At what biaxial strain in the (001) plane does the volume per atom of FeNi3 (I4/mmm) come to 10.79 Å³, within 0.02 Å³? This is answered by calculations with CHGNet 0.3.0, carried out in the chgnet package. The settings covered by the runs are -2.4, -1.2, 0, +1.2 and +2.4 %. No other settings can be checked with this data.

Starting at 0 %, the calculation gives 10.95 Å³.

Because stretching a crystal usually gives it more volume, a value that is too high tells us which side to search next. The next setting is -2.4 %, with a result of 10.78 Å³.

The result is within the tolerance, so the search stops here.

Interpolated between the runs, the point where the value is exactly 10.79 Å³ lies at about -2.26 %.